At which share of In replaced by Al does the lattice parameter c of In2O3 (R-3c) come to 13.3014 Å, within 0.0080 Å? Runs with PBEsol+D3 in GPAW 26.7.0 were made to find out. No runs were possible between or beyond the listed settings, which were 0, 25, 50, 75 and 100 %.

At 25 %, the first run gave 13.9872 Å.

The value was too high. With only one run, the direction was unknown, so a second run followed at 75 %, giving 13.2992 Å. At 75 %, with 13.2992 Å, the target was met after two runs.